Adjusting the density of BSb (zinc blende) by varying the share of Sb replaced by P

In this example we ask at which share of Sb replaced by P the density of BSb (zinc blende) reaches 3.2 g/cm³, within 0.2 g/cm³. We answer the question with calculations using LDA in the unnamed code. The calculations can be carried out only at the following settings: 0, 25, 50, 75 and 100 %.

We begin at 0 % and obtain 6.3 g/cm³. Since the first run sat at the edge of the available settings and its value was too high, the remaining settings all lie on one side. Of these, 25 % is tried next and gives 5.8 g/cm³. The last step went in the right direction but not far enough, so we go further, to 75 %. This gives 4.2 g/cm³.

We are still short of the target, although the direction is right. We therefore proceed to 100 % and find 3.1 g/cm³. The result meets the target of 3.2 g/cm³ within the tolerance, and no further runs are needed. Interpolation between the runs places the exact value of 3.2 g/cm³ at about 97.7 %.

All of the calculations described above are gathered below, listed in the order in which they were made.

| share replaced (%) | density (g/cm³) |
|---|---|
| 0 | 6.3 |
| 25 | 5.8 |
| 75 | 4.2 |
| 100 | 3.1 |